**Selecting among crystals of space group C2/m that contain bromine by density**

Which of 10 crystals of space group C2/m that contain bromine has a density of 4.5 g/cm³, within 0.1 g/cm³? The density is determined for one candidate at a time with MACE 0.3.16 using MACE-MPA-0+D3(BJ). The following table records the mean atomic mass, already known for every candidate.

| candidate | mean atomic mass (u) |
|---|---|
| CuAsBr4 | 76 |
| PbSbS2Br | 95 |
| LiAsBr4 | 67 |
| Na5Br2Cl3 | 38 |
| NbSeSBr2 | 73 |
| CrBr2 | 71 |
| Mg2BrCl3 | 39 |
| YBr3 | 82 |
| ScCuBr4 | 71 |
| RbK5Br6 | 63 |

For crystals of space group C2/m that contain bromine, earlier results show that the mean atomic mass and the density mostly rise together, with a higher mean atomic mass usually coinciding with a higher density, and the search made use of this. Calculated first, Mg2BrCl3 has a density of 2.8 g/cm³. Because the last value is too low, CrBr2 is chosen next for its higher mean atomic mass of 71 u, yielding 4.5 g/cm³. The crystal thus satisfies the requirement, and the search concluded after two runs.